## The Young's modulus of crystals that contain scandium and a search for a target value

This part looks for a crystal among 12 crystals that contain scandium whose Young's modulus is 155.26 GPa, with a tolerance of 10.00 GPa. Candidates are calculated one after the other with PET-OMat-S, using UPET 0.3.1. The following table shows the mean nearest-neighbour distance of the candidates, which is known from earlier calculations.

```
candidate	mean nearest-neighbour distance (Å)
Sc4Te (P-42_1c)	2.895
ScAlGa2N4 (Pm)	1.945
ScAlIn2N4 (R3m)	2.232
ScTe (NiAs type)	2.962
ScAl2Ga2InN6 (Cm)	1.961
NaScZn4As4 (P2/m)	2.575
YSc2In3N6 (C2)	2.296
ScCd (CsCl type)	3.070
YSc6N7 (R-3m)	2.281
Sc4Al3N7 (C2/m)	2.067
Sc4InN5 (Immm)	2.245
YScInN3 (Imm2)	2.310
```

Among crystals that contain scandium, the Young's modulus has mostly been found to decrease as the mean nearest-neighbour distance becomes larger in earlier results, so this helped decide which candidate to try next. For the first candidate, ScAlIn2N4, the calculated Young's modulus is 263.62 GPa. The result lies above the target, so NaScZn4As4 is tried next, as its mean nearest-neighbour distance is larger (2.575 Å). It gives 85.94 GPa. A linear estimate points to a mean nearest-neighbour distance of about 2.441 Å. Among the remaining crystals, YScInN3 is closest (2.310 Å). For it, 236.18 GPa is found. Since no untried candidate has a mean nearest-neighbour distance between 2.310 Å and 2.575 Å, which is where the results and the search rule place the wanted crystal, the search ends without a result. NaScZn4As4 came closest, with 85.94 GPa.